# Thickness of a film with (110) faces as a control on the ionisation energy of BN (zinc blende)

I sought the thickness of a film with (110) faces at which the ionisation energy of BN (zinc blende) comes to 6.889 eV with a tolerance of 0.010 eV, running LDA calculations in VASP 6.6.1 at several settings. The atomic positions and cell shapes are those obtained by an earlier relaxation with PBE. Calculations are available only at the following settings: 5.1, 7.7, 10.3 and 12.8 Å.

At 12.8 Å, the starting point, the result is 6.986 eV.

I began at one end of the range of settings, and the result there was too high. All remaining candidates lie on the opposite side, so the second run uses 7.7 Å. It gives 6.891 eV. The result falls within the tolerance, and two runs were enough to reach it.